Out of 13 crystals of space group R3, I wanted one whose band gap came to 2.020 eV within 0.040 eV. I ran PBEsol calculations in GPAW 26.7.0, one candidate after another.

I started from the mean nearest-neighbour distance values that earlier calculations had produced for the candidates:

```
candidate   mean nearest-neighbour distance (Å)
NbCr2AlTe6                                2.685
CaTiSb2S6                                 2.507
TiCdSb2S6                                 2.480
Ir4SiGe3                                  2.525
Cd2SiGeO6                                 1.899
NiSnBi2O6                                 2.099
ZrTiCoNiO6                                1.969
In4AgAu3                                  2.807
TiCu2SnO6                                 1.970
Co8Si7Ge                                  2.307
Li2WGeTe6                                 2.719
Ga2InP3                                   2.399
TiZnSb2S6                                 2.409
```

Earlier results for crystals of space group R3 showed that those with a larger mean nearest-neighbour distance mostly had a smaller band gap, so I used that to guide the choice. I started with NbCr2AlTe6, which gave 0.000 eV. Since the value was too low, I went for Cd2SiGeO6, with a smaller mean nearest-neighbour distance of 1.899 Å. It came out at 1.998 eV. Since that was close enough to 2.020 eV, this crystal was the one sought.